At which biaxial strain in the (10-10) plane does the isotopically pure lattice thermal conductivity at 300 K of AlN (wurtzite) reach 355.3 W/(m K), within 0.7 W/(m K)? Calculations with PBEsol in VASP can answer this. Runs were possible at a fixed set of settings only. These were -3.6, -2.4, -1.2 and 0 %.

We start at 0 %. The result is 317.3 W/(m K). The first run sat at one end of the range of settings, and its value was too low. That leaves only settings on one side. The next run uses -2.4 %. It gives 353.3 W/(m K). That step went the right way but not far enough. So we go on to -3.6 %. It gives 355.0 W/(m K). That is within the tolerance, and the search ends.